# A target mean nearest-neighbour distance among crystals that contain tungsten

For 14 crystals that contain tungsten, rVV10 calculations in VASP determine the mean nearest-neighbour distance one crystal at a time until one matches 2.767 Å within 0.010 Å. The following table gives the known mean atomic mass for all candidates.

```
candidate,structure,mean atomic mass (u)
WP,WC type,107.41
NbW,CsCl type,138.37
WMoSe4,P-3m1,99.28
Hf3WTe4S4,P3m1,113.16
WMo3Se8,P-6m2,91.95
W2SeS3,P3m1,90.47
WSe2,P6_3/mmc,113.93
W4Te5S3,Cm,122.46
W7Mo,P-4m2,172.85
WSnSe2S2,P-3m1,87.44
ReWTe2Se2,P3m1,130.53
Zr3WTe8,P-6m2,123.19
WMo3S8,P-6m2,60.68
W2Te3Se,P-3m1,138.24
```

For crystals that contain tungsten, earlier results link a higher mean atomic mass to a larger mean nearest-neighbour distance in most cases, and the choice of the next candidate follows this trend. The search begins with WSe2, which gives 2.580 Å. Since the value is too low, we move to a higher mean atomic mass and calculate NbW (138.37 u), which yields 2.826 Å. From a straight line through the last two points, the target lies at a mean atomic mass near 132.51 u. The nearest remaining crystal, ReWTe2Se2 at 130.53 u, returns 2.640 Å. A straight line through the last two results puts the target at a mean atomic mass of about 135.88 u. Among the remaining candidates, W2Te3Se comes nearest (138.24 u), and it gives 2.714 Å. The results so far and the search rule suggest that the wanted crystal should have a mean atomic mass between 138.24 u and 138.37 u. No untried candidate falls in this range, so the search stops here. Across four runs, the closest value is 2.714 Å, for W2Te3Se.